At which strain along [001] under uniaxial stress does the transverse strain of Co4NiSi10 (C2/m) reach 0.3 %, within 0.1 %? Runs with PET-OMat-S in UPET answer this. Only the settings -1.6, -0.8, +0.8 and +1.6 % are available for calculation, and no values in between can be run.

The first run, at +1.6 %, gives -0.6 %. It is known that a crystal that is stretched in one direction usually shrinks across it. Because the current value is too low, the next run used -0.8 % and obtained 0.3 %. That result is within the tolerance, and the search stops after two runs.